Which of 11 crystals that contain niobium has a formation energy of -0.8603 eV/atom, within 0.0600 eV/atom? We calculate the formation energy with HSE06 in the unnamed code, one candidate at a time. The following table gives, for every candidate, the mean nearest-neighbour distance known from earlier calculations.

<table>
<tr><th>candidate</th><th>mean nearest-neighbour distance (Å)</th></tr>
<tr><td>NbZnAu6 (P4/mmm)</td><td>2.823</td></tr>
<tr><td>NbVN2 (P3m1)</td><td>1.876</td></tr>
<tr><td>Ta5Nb3N8 (Amm2)</td><td>2.194</td></tr>
<tr><td>NbAl5Pt2 (I4/mmm)</td><td>2.584</td></tr>
<tr><td>TiNbCN (P4mm)</td><td>2.136</td></tr>
<tr><td>Nb3Ni (Pm-3n)</td><td>2.601</td></tr>
<tr><td>Hf3NbN4 (Pmmm)</td><td>2.218</td></tr>
<tr><td>NbS (NiAs type)</td><td>2.506</td></tr>
<tr><td>ZrHfNb2N4 (P3m1)</td><td>2.208</td></tr>
<tr><td>RbK2Nb3O9 (P3m1)</td><td>2.049</td></tr>
<tr><td>Nb2NiSi2 (Immm)</td><td>2.407</td></tr>
</table>

Earlier results for crystals that contain niobium show that those with a larger mean nearest-neighbour distance mostly have a higher formation energy. This guides the choice of candidates.

The first candidate is Ta5Nb3N8, and its formation energy comes out as -1.2300 eV/atom. The value lies below the target. We therefore choose Nb2NiSi2, with a larger mean nearest-neighbour distance of 2.407 Å, and obtain -0.8268 eV/atom. The crystal therefore satisfies the condition, and the search stops here.